At which biaxial strain in the (0001) plane does the volume per atom of CdTiO3 (R-3) come to 11.665 Å³, within 0.020 Å³? This is answered with calculations using PBEsol in VASP. The choice is limited to -2, -1, 0, +1 and +2 %, because runs were possible only at these settings.

A first run at 0 % results in 11.777 Å³. Up to this point the value was too high. It is known that stretching a crystal usually gives it more volume, so the search moved to -1 % and obtained 11.661 Å³. The difference from the target is within the tolerance, and the search was complete after two runs. By interpolation between the runs, exactly 11.665 Å³ corresponds to about -0.97 %.